# Screening of films that contain silicon for a target ionisation energy

This search looked for a crystal among 10 films that contain silicon with an ionisation energy of 4.5 eV, within 0.2 eV. The ionisation energy was computed one candidate at a time, with revTPSS in VASP. For the geometry, structures that had previously been relaxed with PBE were used.

From earlier calculations, the band gap of every candidate was already known. These values are listed below.

| candidate | crystal structure | film | band gap (eV) |
|---|---|---|---|
| TiPtSi(110) | half-Heusler | 10.4 Å | 0.176 |
| Si3Ge(001) | Cmcm | 7.8 Å, H-capped | 1.229 |
| Si5Se2O8(0001) | – | 9 Å, Se at the surface | 2.638 |
| TiSiO4(100) | Cmmm | 9.5 Å | 0.755 |
| Si5Sn(11-20) | P3m1 | 8.0 Å, H-capped | 1.190 |
| SiGe(110) | zinc blende | 4.0 Å, H-capped | 2.202 |
| Si5Ge(11-20) | P3m1 | 7.8 Å, H-capped | 1.226 |
| SiO2(0001) | – | 9 Å, O at the surface | 3.848 |
| Si3Sn(10-10) | P-3m1 | 7.0 Å, H-capped | 0.576 |
| SiGeO4(110) | C222_1 | 15.2 Å | 4.150 |

The choice was guided by earlier results for films that contain silicon, in which a larger band gap was mostly found together with a higher ionisation energy.

First, Si3Ge(001) was calculated, giving an ionisation energy of 4.8 eV. Since the result was above the target, I moved to a smaller band gap and took Si5Sn(11-20) (1.190 eV). This gave 4.8 eV. This was too high, so a crystal with a smaller band gap was chosen next: TiSiO4(100), whose band gap was 0.755 eV. It gave 7.5 eV. With TiSiO4(100), the value moved away from the target instead of toward it. This showed that the band gap alone did not decide the result, and the search was continued. To bring the value down, a candidate with a smaller band gap was needed. The choice was TiPtSi(110), at 0.176 eV, and its result was 4.2 eV. A straight line through the last two results put the target at a band gap of about 0.229 eV. Of the remaining candidates, Si3Sn(10-10) came closest, with 0.576 eV, and it gave 4.5 eV. This was the crystal that was being looked for, so the search ended.